We search 12 crystals with the half-Heusler structure that contain bismuth for a Debye temperature of 317.00 K, allowing 5.00 K either way. One candidate at a time, the Debye temperature is calculated with MACE-MPA-0 in MACE. Earlier calculations provide the volume per atom of every candidate, as listed here.

| candidate | volume per atom (Å³) |
|---|---|
| YNiBi | 22.91 |
| YPtBi | 25.49 |
| LiTbBi | 24.50 |
| LaPtBi | 27.93 |
| CaLiBi | 30.97 |
| TiCoBi | 18.19 |
| GdNiBi | 23.28 |
| ScNiBi | 20.47 |
| LuPtBi | 24.41 |
| LuNiBi | 21.88 |
| YPdBi | 25.42 |
| DyPtBi | 25.30 |

For crystals with the half-Heusler structure that contain bismuth, earlier results point to an opposite trend: a larger volume per atom mostly means a lower Debye temperature. That trend guides our choice.

We begin with YNiBi, which gives 285.50 K.

The value lies below the target, so we turn to LuNiBi, whose volume per atom of 21.88 Å³ is smaller. It comes out at 248.69 K.

The result for LuNiBi moved away from the target, against the rule of thumb, so volume per atom is not all that matters. The search goes on. We are too low, which points to a crystal with a smaller volume per atom. With 18.19 Å³, TiCoBi fits, and it gives 314.67 K.

That makes this crystal the one we wanted, and the search is done.